# Finding the pressure that gives ZnS (zinc blende) a chosen change in volume per atom

Our target is a change in volume per atom of -7.5 % for ZnS (zinc blende), within 0.3 %. We vary the pressure and calculate each setting with PBEsol in Quantum ESPRESSO 7.5. We treat the settings as a discrete list: 2.5, 5, 7.5 and 10 GPa. A run at any value outside this list is not possible.

We start with 2.5 GPa and obtain -2.9 %. Our first choice is the setting at one end of the range, and the result is too high. Only one side is left to search. We continue with 5 GPa, which gives -5.3 %. A linear estimate from the last two runs points to about 7.3 GPa. We run at 7.5 GPa, the closest setting we have, and get -7.5 %. That value lies close enough to the target, -7.5 %, and we stop after three runs.